**Determination of the pressure that gives CaF2 (fluorite) the required mean nearest-neighbour distance**

At which pressure does CaF2 (fluorite) attain a mean nearest-neighbour distance of 2.3169 Å, within a tolerance of 0.0050 Å? Calculations with PBEsol in Quantum ESPRESSO are used to answer this. Runs can be carried out at 0, 4, 8 and 16 GPa only.

An initial calculation at 0 GPa yields 2.3462 Å.

With the value too high, the relation that pressure usually brings the atoms closer together determines the side on which to continue. The run at 4 GPa returns 2.3137 Å.

This is sufficiently close to 2.3169 Å, and the search concludes at this point.